### Which of the crystals of space group P-4m2 meets a target maximum zone-centre phonon frequency without LO shift

To find a maximum zone-centre phonon frequency without LO shift of 236 cm⁻¹, within 20 cm⁻¹, among 12 crystals of space group P-4m2, we evaluate the candidates one at a time with LDA in GPAW. Earlier calculations give the volume per atom of each candidate, as the table below lists.

| candidate | volume per atom (Å³) |
|---|---|
| InAlSb2 | 30.6 |
| Zn2SeS | 19.9 |
| GaBP2 | 15.4 |
| ScNbO4 | 10.0 |
| Cd2SeS | 25.3 |
| GaAlAs2 | 22.4 |
| Be4Te3Se | 20.1 |
| Hg2SeS | 26.3 |
| MgHgS2 | 23.2 |
| GaAlP2 | 20.1 |
| TiSiC2 | 11.4 |
| Ga3InSb4 | 29.0 |

The choice follows a trend from earlier results for crystals of space group P-4m2: those with a larger volume per atom mostly have a lower maximum zone-centre phonon frequency without LO shift.

First in line is MgHgS2, with a calculated maximum zone-centre phonon frequency without LO shift of 359 cm⁻¹. Since the value is too high, the search moves to Hg2SeS, whose volume per atom is larger at 26.3 Å³. Its result is 238 cm⁻¹. The search therefore ends with this crystal, after two runs.